Among 14 crystals that contain bromine, I wanted one with a band gap of 1.815 eV, to within 0.200 eV. The band gap was calculated with LDA in VASP for one candidate at a time. For each candidate, the formation energy from earlier calculations is as follows.

```json
[
  {"candidate": "Cs2ZnPbBr6", "structure": "Pmm2", "formation energy (eV/atom)": -1.501},
  {"candidate": "Cs2MgPbBr6", "structure": "Pmm2", "formation energy (eV/atom)": -1.702},
  {"candidate": "Cu2IBr3", "structure": "P-6m2", "formation energy (eV/atom)": -0.402},
  {"candidate": "Zn2AsBr", "structure": "P3m1", "formation energy (eV/atom)": -0.378},
  {"candidate": "CsPbBr3", "structure": "Amm2", "formation energy (eV/atom)": -1.534},
  {"candidate": "CsRbIn2Br3F3", "structure": "R3m", "formation energy (eV/atom)": -2.034},
  {"candidate": "K4BrCl3", "structure": "Pmmm", "formation energy (eV/atom)": -2.056},
  {"candidate": "K4IBrCl2", "structure": "P2/c", "formation energy (eV/atom)": -1.984},
  {"candidate": "Cr2Cu6BrClO8", "structure": "P4mm", "formation energy (eV/atom)": -1.186},
  {"candidate": "Ca4GeBr4", "structure": "P-43m", "formation energy (eV/atom)": -1.546},
  {"candidate": "Zn2SbBr", "structure": "P3m1", "formation energy (eV/atom)": -0.239},
  {"candidate": "Zn6P3Br2Cl", "structure": "P31m", "formation energy (eV/atom)": -0.445},
  {"candidate": "VInP2Br2", "structure": "P-6m2", "formation energy (eV/atom)": -0.462},
  {"candidate": "CsPbBr3", "structure": "Pnma", "formation energy (eV/atom)": -1.559}
]
```

For crystals that contain bromine, earlier results point to a pattern: a higher formation energy usually comes with a smaller band gap. That is what I went by here.

The first candidate is Zn2AsBr, and its band gap comes out as 0.000 eV. Too low. I moved to Cr2Cu6BrClO8, whose formation energy is lower at -1.186 eV/atom, and got 0.000 eV. To bring the value up I chose K4IBrCl2, with a lower formation energy (-1.984 eV/atom). It gives 3.931 eV. Drawing a straight line through the last two results points to a formation energy near -1.554 eV/atom. I ran CsPbBr3 (Pnma), with -1.559 eV/atom, and got 2.619 eV. From a linear estimate over the last two runs, the formation energy should be about -1.299 eV/atom. The closest remaining candidate is Cs2ZnPbBr6 at -1.501 eV/atom, which gives 1.765 eV. That matches the target of 1.815 eV within the tolerance, so this crystal is the one, found after five runs.